We want the biaxial strain in the (0001) plane that brings the minimum direct gap of Mo2TeSeS2 (P3m1) to 1.085 eV, give or take 0.009 eV. Calculations with PBE+rVV10L, run in VASP 6.6.1, are used to find it. Worth bearing in mind that runs are limited to -0.5, 0, +0.5 and +1 %.

At -0.5 % the calculation returns 1.262 eV. As the opening run used the end-most setting and the result was too high, the search can only go one way from here. 0 % gave 1.202 eV. Drawing a straight line through the last two points puts the target near +0.97 %. We run the nearest available setting, +1 %, and get 1.088 eV. This meets the target of 1.085 eV to within the tolerance, and the search ends.